Our goal is a crystal with a density of 8.715 g/cm³, within 0.400 g/cm³, among 15 crystals that contain carbon. With rev-vdW-DF2 in VASP, we calculate one candidate at a time until we find one.

Below you find the mean atomic mass of each candidate, taken as known before the search starts.

| candidate | mean atomic mass (u) |
|---|---|
| Ti2Ge2SnC (P3m1) | 61.95 |
| TaSiSnC (R3m) | 84.94 |
| GeC (NiAs type) | 42.32 |
| HfSi7Ge4C4 (P3m1) | 44.60 |
| BeHg2SiC2 (P-6m2) | 77.05 |
| Zn3CS (R32) | 48.04 |
| SiSnPbC (Pmm2) | 91.50 |
| TaW2C3 (Amm2) | 97.44 |
| WC (rock salt) | 97.93 |
| Ti7SiC8 (P3m1) | 28.70 |
| BaFeCO2 (P4/mmm) | 47.44 |
| SiGe7C8 (P3m1) | 39.54 |
| TaC (rock salt) | 96.48 |
| Ge2C (I4/mmm) | 52.42 |
| Cu2C2SN2O (Pm) | 28.40 |

We can guide the search with a trend seen in earlier results for crystals that contain carbon: where the mean atomic mass is higher, the density is mostly higher as well.

We start with SiGe7C8, whose density comes out as 5.077 g/cm³. The result lies below the target. Following the rule of thumb, we pick a crystal whose mean atomic mass is higher, namely Ti2Ge2SnC (61.95 u), and obtain 5.421 g/cm³. Too low. A crystal with a higher mean atomic mass should bring us closer, so we try BeHg2SiC2 with 77.05 u, which gives 8.003 g/cm³. A straight line through the last two results puts the target at a mean atomic mass of about 81.21 u. Of the candidates left, TaSiSnC is closest, at 84.94 u. It gives 8.670 g/cm³. The search among the crystals is complete, since this one meets the target of 8.715 g/cm³.